Finding the share of S replaced by Se at which ReWS4 (single layer) reaches a target lattice parameter b

Here is how I found the share of S replaced by Se at which ReWS4 (single layer) has a lattice parameter b of 5.6413 Å, to within 0.0050 Å. All runs were done with r2SCAN in VASP. Runs are possible only at 0, 25, 50, 75 and 100 %, so that is the set of settings to choose from.

I started at 50 % and got 5.6515 Å. This was above the target, but with only one run I could not tell which direction to take, so I tried 0 % next and got 5.5163 Å.

The results at 0 % and 50 % lie on either side of the target, so I ran 25 %, which sits between them. It came out at 5.6256 Å. No setting reached the target in the end. 25 % and 50 % are neighbours among the available settings, and 5.6413 Å lies between their results, yet neither result falls within the tolerance. The closer of the two is 50 %, with 5.6515 Å, and a straight line between them reaches the target at about 40 %.